Calculations with mBJ in VASP are used to search 9 crystals of space group R3 for one with a band gap of 1.2 eV, within 0.2 eV. Only one candidate is calculated at a time. The crystal structures had been relaxed with PBE before these calculations were made.

The mean atomic mass of each candidate is already known and is listed below.

| candidate | mean atomic mass (u) |
|---|---|
| Li2NbAsO6 | 27.8 |
| Li2NbPO6 | 23.4 |
| AlBi3O6 | 75.0 |
| Li2NbBiO6 | 41.2 |
| AlFe2BiO6 | 44.4 |
| Li2NbSbO6 | 32.5 |
| ScAl2GaO6 | 26.5 |
| Ga6SbAs4P | 72.6 |
| LuAl3O6 | 35.2 |

Among crystals of space group R3, a higher mean atomic mass has mostly been found to go with a smaller band gap. The choice of candidates is guided accordingly.

The search is begun with Li2NbAsO6, for which 4.0 eV is obtained. Since the result exceeds the target, the next candidate should have a higher mean atomic mass. Ga6SbAs4P is chosen (72.6 u), and 1.1 eV is obtained. The crystal sought has thus been found, after two runs.